**Finding a crystal with a target isotopically pure lattice thermal conductivity at 300 K among crystals that contain arsenic**

Our target is an isotopically pure lattice thermal conductivity at 300 K of 15.74 W/(m K), with a tolerance of 1.00 W/(m K), somewhere among 10 crystals that contain arsenic. We calculate the candidates one by one with PET-OMat-S+D3(BJ) in UPET.

Earlier calculations have already provided the Debye temperature of these candidates. They are listed here.

| candidate | structure | elastic Debye temperature (K) |
|---|---|---|
| Al4Sb2AsP | I-42m | 341.6 |
| GaAs | zinc blende | 318.2 |
| Ga4In2Sb3As3 | P3m1 | 247.7 |
| In5AsP4 | Imm2 | 274.3 |
| Ga5InAs6 | P3m1 | 292.8 |
| AlGaIn2As4 | P-4m2 | 273.0 |
| Ga2AsP | P-4m2 | 362.8 |
| AlGa2AsP2 | Cm | 404.9 |
| CsZnAs | P-6m2 | 207.5 |
| AlAs | zinc blende | 381.6 |

To choose the next candidate, the workflow relies on earlier results for crystals that contain arsenic: in these, a higher Debye temperature mostly comes with a higher isotopically pure lattice thermal conductivity at 300 K. We start with In5AsP4, which gives 32.19 W/(m K). Too high, so we choose a lower Debye temperature. The next candidate is Ga4In2Sb3As3 (247.7 K), which gives 11.53 W/(m K). From a straight line through the last two points, the target should lie near a Debye temperature of 253.1 K. Among the remaining candidates, AlGaIn2As4 (273.0 K) is closest, and it yields 15.69 W/(m K). Since this matches 15.74 W/(m K) within the tolerance, the search ends with this crystal.